The task is to find the strain along [111] under uniaxial stress at which CdO (rock salt) has a volume per atom of 13.09 Å³, to within 0.01 Å³. Calculations with r2SCAN, run in GPAW 26.7.0, are used for this. The setting can take only the values 0, +0.8, +1.6 and +2.4 %, and each run uses one of these.

Starting at 0 %, the calculation gives 13.03 Å³.

Result so far: too low. Physical basis for the next step: stretching a crystal usually gives it more volume. Next setting: +1.6 %, giving 13.09 Å³.

This is within the tolerance, so the search ends.